This search targets a linear thermal expansion coefficient at 300 K of 21.34 ×10⁻⁶/K, within 0.04 ×10⁻⁶/K, for Ca (fcc). The variable is the share of Ca replaced by Sr, and PBEsol calculations in VASP supply each value. Runs are available at 0, 25, 50, 75 and 100 % and at no other settings.

Starting at 0 %, we find 20.24 ×10⁻⁶/K.
The initial run, at the extreme setting, undershoots. Since nothing lies further out, the search continues inward with 25 %, which returns 20.71 ×10⁻⁶/K.
A linear estimate places the target at about 59 %. Taking the nearest available setting, 50 %, we obtain 21.17 ×10⁻⁶/K.
The last step helps but does not reach the target. Moving on to 100 % yields 21.34 ×10⁻⁶/K.
This meets the target of 21.34 ×10⁻⁶/K within the tolerance, so no further runs are needed.

The runs discussed above appear in order in the following table.

| share replaced (%) | linear thermal expansion at 300 K (×10⁻⁶/K) |
|---|---|
| 0 | 20.24 |
| 25 | 20.71 |
| 50 | 21.17 |
| 100 | 21.34 |